Our goal is to find, among 12 crystals of space group P4/mmm, a crystal with a net spin moment per atom of 0.374 μB, to within 0.040 μB. The net spin moment per atom is calculated with LDA in Quantum ESPRESSO 7.5, one candidate at a time. We took the structures as relaxed with r2SCAN and did not relax them again.

The table below lists the density of states near the Fermi level for each candidate, taken from earlier calculations.

| candidate | DOS within 0.2 eV of the Fermi level (states/eV per atom) |
|---|---|
| Ba2TaRuO6 | 0.435 |
| MnCoPd6 | 1.314 |
| MnCoPt6 | 1.366 |
| MnIn2 | 0.880 |
| Mn5Al4Ga | 1.164 |
| Ba2NbRuO6 | 0.418 |
| MnAl2 | 0.684 |
| TiAlAg2 | 0.857 |
| Sr2NbFeO6 | 0.283 |
| Sr2NbRuO6 | 0.330 |
| MnGa2 | 0.511 |
| ZrVN2 | 0.814 |

We can use a trend from earlier results: among crystals of space group P4/mmm, the density of states near the Fermi level and the net spin moment per atom mostly rise together. So when the net spin moment per atom should be larger, we pick a candidate whose density of states near the Fermi level is higher. Our first choice is Ba2NbRuO6, and we get 0.064 μB. This is below the target. The next crystal is MnAl2, whose density of states near the Fermi level of 0.684 states/eV per atom is higher. It gives 0.378 μB. That matches the target of 0.374 μB, and we can stop after two runs.